### Finding a crystal with the wanted mean nearest-neighbour distance among crystals of four elements

The target was a mean nearest-neighbour distance of 2.09 Å, within 0.02 Å, and the candidates were 11 crystals of four elements. I calculated them one at a time with MACE-MPA-0 in MACE.

Here is the mean atomic mass for each candidate, which was known beforehand.

```
candidate,structure,mean atomic mass (u)
CoNi2Pd4Pt,R3m,99.63
Y2MgSnO6,P4/mmm,41.68
ZrHf2TiO8,Cmmm,52.01
V4InAuSe8,F-43m,81.95
LaScAl2O6,P-3m1,33.38
TiWSi2Ge2,C2,72.19
TiNb3SiC3,P3m1,48.84
Fe2CoNi4Pd,P4/mmm,63.98
Ba2CaSn3O9,P4/mmm,54.32
LiFe6SiGe3,R3m,53.45
SrLa4PbO8,Amm2,69.89
```

Earlier results for crystals of four elements showed that those with a higher mean atomic mass mostly had a larger mean nearest-neighbour distance, so I used that to guide the choice.

The search began with LiFe6SiGe3, for which I got 2.43 Å. That was too high, so I took a crystal with a lower mean atomic mass next: LaScAl2O6, with a mean atomic mass of 33.38 u. It gave 1.95 Å. From a linear estimate based on the last two results, the target corresponded to a mean atomic mass of roughly 39.23 u. The closest remaining candidate was Y2MgSnO6, at 41.68 u, which gave 2.10 Å. That matched the target of 2.09 Å within the tolerance, which made this crystal the answer.